Using r2SCAN in VASP, I vary the biaxial strain in the (001) plane until the density of HfSi3Ge2N8 (C2) is 5.93 g/cm³ to within 0.01 g/cm³. My runs have to be done at one of -3, -2, -1 and 0 %.

Starting at 0 %, I get 5.66 g/cm³. So far the result is too low. I know that stretching a crystal usually lowers its density, so the next setting to try was -2 %. It gave 5.84 g/cm³. The linear estimate from the last two runs is about -3.0 %. I used -3 %, the closest setting, and got 5.93 g/cm³. Good enough: the result is within tolerance, and I made three runs in total.